Working out the strain along [100] under uniaxial stress needed for a given maximum zone-centre phonon frequency without LO shift in Ba2LaNbO6 (C2/m)

The question was at which strain along [100] under uniaxial stress the maximum zone-centre phonon frequency without LO shift of Ba2LaNbO6 (C2/m) would reach 759.9 cm⁻¹, within 0.4 cm⁻¹, and we answered it with r2SCAN calculations in the unnamed plane-wave code. Only the settings -2, -1, 0, +1 and +2 % are admissible for the calculations.

We opened with a run at 0 %. It returned 763.3 cm⁻¹. Since the result was too high and one run said nothing about the direction, the next run went at +2 %. It came out at 759.8 cm⁻¹. That was within the tolerance, so we stopped there. Interpolating between the runs, we found that exactly 759.9 cm⁻¹ would have been reached at about +1.94 %.